Thickness of a film with (0001) faces as a means of setting the minimum direct gap of SiO2 (P3_221)

The aim is to find the thickness of a film with (0001) faces that brings the minimum direct gap of SiO2 (P3_221) to 5.72 eV with a tolerance of 0.01 eV. Calculations are carried out at the HSE06@PBE level in GPAW 26.7.0. The crystal structures had previously been relaxed with PBEsol. Runs are available exclusively at 5.4, 7.3, 9.1 and 10.9 Å, and no intermediate settings were examined.

The first calculation, at 5.4 Å, gives 5.52 eV. Because the first run, performed at the limiting setting, fell short of the target, the search is confined to one side, and 9.1 Å is evaluated next, yielding 5.68 eV.

The last step moved in the right direction but not far enough, so the next run is at 10.9 Å, further along. It gives 5.72 eV. The target is reproduced within the tolerance, and the search terminates at this point.